### Which of the crystals of 5 elements has the wanted Debye temperature

The task is to find, among 15 crystals of 5 elements, a crystal with a Debye temperature of 160.6 K, within 10.0 K. We calculate the Debye temperature for one candidate after another, with PET-OMAD-S in UPET.

From earlier calculations, the volume per atom of each candidate is already known. The values are listed below.

\begin{tabular}{lrr}
\hline
candidate & structure & volume per atom (Å³) \\
\hline
Ta2Nb2TeC2S & Pmn2\_1 & 14.6 \\
LiZnPTeSe3 & P1 & 25.7 \\
Zr2WMoSi4Ge4 & Pmm2 & 15.4 \\
MgTiAlInN4 & P3m1 & 12.0 \\
Al2In2SbAsP2 & Pm & 25.5 \\
Ba3Al3Si2GeH3 & R3 & 20.5 \\
In3AgSbAsSe2 & Pmm2 & 29.3 \\
AlGaIn2As3P & Cm & 24.7 \\
Ti2NbVPdSi3 & Pmmm & 14.1 \\
Mg2ZnCd2HgTe6 & P1 & 32.9 \\
TiSn3Te3SeS4 & Cm & 25.9 \\
GaAg2BSeS3 & P1 & 18.9 \\
Cu2AgAuPd2Sn2 & Pm & 16.0 \\
Cd4Si2GeSnN8 & P1 & 13.0 \\
Cd2Cu4Sn2Te7S & Cm & 28.3 \\
\hline
\end{tabular}

Earlier results for crystals of 5 elements show that those with a larger volume per atom mostly have a lower Debye temperature. We use this to guide the choice of candidates.

The calculation for Ba3Al3Si2GeH3 comes first and gives 353.3 K. The result is above the target. We therefore choose a candidate with a larger volume per atom, namely In3AgSbAsSe2 at 29.3 Å³, and obtain 187.1 K. The last two results give a linear estimate. The target should lie at a volume per atom of about 30.7 Å³. Among those left, Mg2ZnCd2HgTe6 is closest at 32.9 Å³. It yields 161.4 K. The result lies within the tolerance, which makes this the crystal sought. No further candidates need to be checked.